The task is to find, among 9 single layers that contain iodine, a crystal whose energy above the bulk is 0.29 J/m², with a tolerance of 0.01 J/m². Each candidate is calculated in turn using rev-vdW-DF2 in VASP. The table below lists the mean nearest-neighbour distance of each candidate, taken from earlier calculations.

| candidate | mean nearest-neighbour distance (Å) |
|---|---|
| LiFeI4 | 2.773 |
| FeCoPI | 2.243 |
| GeSnPI | 2.648 |
| CoI2 | 2.648 |
| FeI2 | 2.803 |
| BiIO | 2.698 |
| La2GeI2 | 3.161 |
| Ag2IBr | 2.786 |
| TlAuI4 | 2.817 |

Since earlier results for single layers that contain iodine show the energy above the bulk mostly to be lower when the mean nearest-neighbour distance is larger, the candidates are chosen with this in mind. We start with FeI2. Its energy above the bulk is 0.25 J/m². The result is below the target. We therefore move to a smaller mean nearest-neighbour distance and take BiIO (2.698 Å), which gives 0.27 J/m². Since the value falls short of the target, the next candidate should have a smaller mean nearest-neighbour distance. This is GeSnPI, at 2.648 Å, which yields 0.28 J/m². That matches the target, 0.29 J/m², and the search ends here.